The aim was to identify the biaxial strain in the (001) plane at which ZnTe (zinc blende) has a volume per atom of 28.388 Å³, within 0.020 Å³. To this end, PET-MAD-S 1.6 calculations were carried out with UPET. The search is limited to the values -1.5, -1, -0.5 and 0 %, at which calculations can be performed.

A first run at -1 % gave 28.261 Å³. The value obtained so far was too low. Since stretching a crystal usually gives it more volume, the search moved to 0 %, which gave 28.527 Å³.

From a straight line through the two most recent points, the target is expected at about -0.52 %. The run at -0.5 %, the nearest available setting, yielded 28.393 Å³. The deviation from the target of 28.388 Å³ is smaller than the tolerance, and the search was stopped at this point.